Goal: a density of 5.861 g/cm³ (within 0.005 g/cm³) for Al2NiCu (P4/mmm), reached by changing the biaxial strain in the (001) plane. Calculations were done with MACE-MPA-0 in MACE 0.3.16. Only the settings 0, +1.2, +2.4 and +3.6 % were available for the runs.

Starting at +2.4 %, we obtained 5.796 g/cm³.

Because stretching a crystal usually lowers its density and the last result was too low, the next setting followed directly: 0 %. Its run gave 5.858 g/cm³.

This was within the tolerance, so the search ended after two runs.